Strain along [001] under uniaxial stress required for a target volume per atom in MgF2 (rutile)

The question was at which strain along [001] under uniaxial stress the volume per atom of MgF2 (rutile) reached 10.76 Å³, within 0.01 Å³. It was answered with PET-MAD-S 1.6 calculations in UPET. Runs were available for -2, -1, 0, +1 and +2 %, and only for these.

A first run was made at 0 %. It gave 10.80 Å³. -2 % was run next and gave 10.70 Å³. It lay on the side indicated by physics, since stretching a crystal usually gives it more volume and the value so far had been too high. The straight line through the last two points crossed the target at about -0.8 %. At -1 %, the nearest setting, the result was 10.75 Å³. This was within the tolerance, and the search ended after three runs.